### Setting the volume per atom of CdHg3S4 (P-43m) by adjusting the share of Hg replaced by Zn

At what share of Hg replaced by Zn does CdHg3S4 (P-43m) get a volume per atom of 23.777 Å³, within 0.200 Å³? Calculations with PBEsol in SIESTA answer that. The available runs are at 0, 33.3, 66.7 and 100 %, and computing at any other setting was not possible.

First try: 66.7 %, which gives 22.255 Å³. That is too low, and one run doesn't show which way to go, so the second run is at 0 %. It gives 25.490 Å³. Based on a straight line through the previous two runs, about 35 % should do it. Running at 33.3 %, the nearest option, gives 23.793 Å³. That is within tolerance of the target, so the search stops here.